Screening crystals of space group R-3m for a chosen minimum optical phonon frequency

We now ask which of 9 crystals of space group R-3m has a minimum optical phonon frequency of 74 cm⁻¹, within 3 cm⁻¹, calculating the minimum optical phonon frequency for one candidate at a time with WC in SIESTA 5.4.2.

From earlier calculations we already know the mean nearest-neighbour distance of each candidate, as listed in the following table.

| candidate | mean nearest-neighbour distance (Å) |
|---|---|
| Al2NiAg | 2.5574 |
| Sr2N | 2.5751 |
| MgGa2Sb2 | 2.6854 |
| Pb2SO | 2.7107 |
| Na4HgSb2 | 2.9618 |
| InAgO2 | 2.1061 |
| Sr2AsBr | 3.1123 |
| NiPdO2 | 1.9384 |
| TiCuO2 | 1.9102 |

Our choice is guided by earlier results for crystals of space group R-3m, in which a larger mean nearest-neighbour distance mostly went along with a lower minimum optical phonon frequency.

1. The first candidate is MgGa2Sb2, and the calculation gives a minimum optical phonon frequency of 54 cm⁻¹.
2. To raise the result, a candidate with a smaller mean nearest-neighbour distance is selected: Al2NiAg (2.5574 Å), giving 75 cm⁻¹.

Since this is within the tolerance of the target, this crystal is the one we were looking for.